### Share of S replaced by Te needed to reach a target density of states near the Fermi level in TlFeNiS2 (I-4m2)

The task is to find the share of S replaced by Te at which TlFeNiS2 (I-4m2) has a density of states near the Fermi level of 0.763 states/eV per atom, to within 0.010 states/eV per atom. The calculations use LDA in SIESTA. The crystal structures were relaxed beforehand with PBEsol, a different method from the one used for the values here. The data set covers the settings 0, 25, 50, 75 and 100 % and no others.

The first run, at 0 %, gives 0.688 states/eV per atom. Run one used an extreme setting and fell short of the target. With only one direction left to try, 50 % came next and gave 0.767 states/eV per atom. Since this lies within the tolerance, the search is finished.